The task in this exercise is to find the share of Ti replaced by Hf that brings the band gap of ZrTi3O8 (C222) to 2.6 eV, to within 0.1 eV, using PBE+U as implemented in SIESTA. Calculations are available only at the following settings: 0, 33.3, 66.7 and 100 %.

The first run, at 33.3 %, gives 3.0 eV.

This is too high. With one point we cannot tell which way to go, so a second run is made at 66.7 %. It gives 3.2 eV.

The value moved away from the target. Going to the other side, to 0 %, yields 2.6 eV.

We have reached the target of 2.6 eV within the tolerance, so we stop.